The task is to find the biaxial strain in the (0001) plane at which CrAgTe2 (R3m) has a density of 6.52 g/cm³, within 0.01 g/cm³. I use r2SCAN+rVV10 in the unnamed code for the calculations. Runs are available at 0, +1, +2 and +3 % and at no other setting.

I start at 0 % and get 6.67 g/cm³. The value so far is too high. Since stretching a crystal usually lowers its density, I know which side to search on, and I try +1 % next. It gives 6.59 g/cm³.

Drawing a straight line through the last two results, I expect the target near +1.9 %. I run the closest available setting, +2 %, and get 6.52 g/cm³. That is close enough to 6.52 g/cm³, and the search ends.